The aim is to identify the share of Sb replaced by As for which BaMg2Sb2 (P-3m1) exhibits a Debye temperature of 296 K within 3 K. The calculations employ PBEsol as implemented in VASP 6.6.1. Calculations could be carried out only at 0, 25, 50, 75 and 100 %.

An initial calculation at 0 % yields 249 K. A result that is too low at the outermost setting leaves only one direction open. The subsequent run therefore used 25 %, for which the value was 262 K. A linear estimate from the last two runs gives about 90 %. The nearest setting that can be used is 100 %, yielding 318 K. A straight line through the last two runs reaches the target at approximately 71 %. The nearest available setting, 75 %, gives 296 K. With this result inside the tolerance, the search is complete after four runs in total.